### Control of the volume per atom of Hg2SeS (Cm) by the biaxial strain in the (010) plane

At which biaxial strain in the (010) plane does the volume per atom of Hg2SeS (Cm) reach 26.95 Å³, within 0.03 Å³? LDA calculations in CP2K answer this. Calculations are available only at the following settings: 0, +0.8, +1.6 and +2.4 %.

A first run is made at 0 %. It gives 26.41 Å³.
The value so far is too low. Since stretching a crystal usually gives it more volume, the next run uses +1.6 %, which gives 26.76 Å³.
By a linear estimate, the target lies at about +2.47 %. The next run uses the nearest available setting, +2.4 %, and gives 26.95 Å³.
The value falls inside the tolerance around the target, 26.95 Å³, and the search ends.

The table lists each of these runs in sequence.

| strain (%) | volume per atom (Å³) |
|---|---|
| 0 | 26.41 |
| 1.6 | 26.76 |
| 2.4 | 26.95 |